The search covers 8 crystals that contain scandium, with the aim of finding a band gap of 1.379 eV (tolerance 0.200 eV). Candidates were calculated one after another with r2SCAN in GPAW. The candidates and their formation energies, as obtained in earlier calculations, are as follows.

```
candidate	formation energy (eV/atom)
ScNi5 (P6/mmm)	-0.27
BaSc2B2O7 (R32)	-3.16
Sc4CuAu3 (Im-3m)	-0.74
ScInO3 (R-3)	-2.82
BaScGeF (P4/nmm)	-2.04
LaLu2ScS6 (Pmn2_1)	-2.32
YScIn2N4 (C2/m)	-0.98
Y3ScO6 (P3m1)	-3.79
```

For crystals that contain scandium, earlier results indicate that the band gap tends to be smaller when the formation energy is higher. This was used to select the next candidate.

The search starts with ScNi5, which gives 0.000 eV. Too low. Moving to a lower formation energy, the next candidate is YScIn2N4 (-0.98 eV/atom), which yields 2.333 eV. Connecting the last two results by a straight line gives a formation energy of about -0.69 eV/atom for the target. The next candidate, Sc4CuAu3 (-0.74 eV/atom), gives 0.000 eV. The search was stopped after three runs. According to the results so far and the rule used to select candidates, the sought crystal should have a formation energy in the range -0.98 eV/atom to -0.74 eV/atom. No untried candidate lies in this range, and the closest value obtained was 2.333 eV, for YScIn2N4.